Which of these 12 crystals that contain silicon has an elastic constant C13 of 56.9 GPa, within 5.0 GPa? We calculate the elastic constant C13 one candidate at a time with SevenNet-l3i5 in SevenNet.

The table shows the volume per atom of every candidate, taken from earlier calculations.

```
candidate,volume per atom (Å³)
ZrCo6Si3Ge3 (P-6m2),12.650
CoNi4Si10 (I4/mmm),13.211
TiMo2SiC4 (P3m1),12.393
RbAlSiO4 (P6_3),15.668
Zn2SiGeP4 (I-4),19.971
NiPtSi (P6_3/mmc),12.808
HgSiO3 (R32),10.972
SiGe3Sn2 (P3m1),26.948
ZrSiC2 (P6_3mc),13.853
MgAlSi (P4/nmm),18.165
Co2RuSi6 (P-3m1),13.453
FeSi2 (P4/mmm),12.540
```

In earlier results for crystals that contain silicon, the elastic constant C13 was mostly lower where the volume per atom was larger. This tells us which candidate to try next.

The first candidate is TiMo2SiC4, and its elastic constant C13 comes out as 152.2 GPa. Above the target, so a larger volume per atom is next: Zn2SiGeP4 with 19.971 Å³. Result: 57.4 GPa. So Zn2SiGeP4 does it: 57.4 GPa, reached in two runs.